This page records a search for the biaxial strain in the (001) plane at which the density of SiO2 (rutile) comes to 4.504 g/cm³, with a tolerance of 0.009 g/cm³. All runs use non-SCC DFTB in DFTB+ 25.1. Any answer must be taken from the settings that can actually be run, which are -0.75, 0, +0.75 and +1.5 %.

A first calculation at 0 % yields 4.446 g/cm³. So far the result is too low, and we know that stretching a crystal usually lowers its density. That points to -0.75 % as the next setting. It gives 4.507 g/cm³. This meets the target of 4.504 g/cm³ within the tolerance, so no further runs are needed.